Here we search for the biaxial strain in the (100) plane that gives YSc2In2N5 (Immm) a minimum direct gap of 1.04 eV, within 0.02 eV. Each run is a calculation with PBE in SIESTA. Before these calculations, the crystal structures had been relaxed with a different method, PBEsol. One practical point before we go on: calculations can be done only at -2, -1, 0, +1 and +2 %.

We start at +1 % and get 1.13 eV.

Since the value is too high and we do not yet know which way to go, we add a run at 0 %, which gives 1.23 eV.

The linear estimate from the last two runs is about +1.9 %. The closest setting we can use is +2 %, which gives 1.03 eV.

Good, that lies within the tolerance of the target value. The search ends here.